# Exercise: finding a wanted formation energy among crystals that contain niobium

Problem: which of 10 crystals that contain niobium has a formation energy of -0.5759 eV/atom, within 0.1000 eV/atom? We calculate the formation energy one candidate at a time, with LAK in VASP 6.6.1.

For each candidate, the volume per atom is known from earlier work. We list them here.

| candidate | structure | volume per atom (Å³) |
|---|---|---|
| Nb6AlSn | Pm-3 | 18.788 |
| Ti4Nb2C3N3 | Pm | 10.596 |
| BaNbO3 | cubic perovskite | 14.518 |
| NbAl | WC type | 17.720 |
| K2TaNbO6 | Amm2 | 13.182 |
| Ti2Ta2NbC5 | Imm2 | 11.052 |
| TiNbSi4 | Amm2 | 14.721 |
| TaNbP2O10 | P4mm | 12.122 |
| NbMo | Cmm2 | 17.504 |
| NbWMo2 | F-43m | 16.882 |

We can use a trend found in earlier results for crystals that contain niobium. In these crystals, the formation energy is mostly higher where the volume per atom is larger. That guides our choice. A first calculation for NbWMo2 yields a formation energy of -0.0397 eV/atom. The result exceeds the target. The next candidate should have a smaller volume per atom. We take BaNbO3, whose volume per atom is 14.518 Å³, and obtain -3.0798 eV/atom. Too low. Next comes TiNbSi4, with a larger volume per atom of 14.721 Å³. It yields -0.3777 eV/atom. Consider the range that the search rule and the earlier results allow. The wanted volume per atom lies between 14.518 Å³ and 14.721 Å³. We check the untried candidates against this range. None of them falls inside it. The best result remains -0.3777 eV/atom, obtained for TiNbSi4.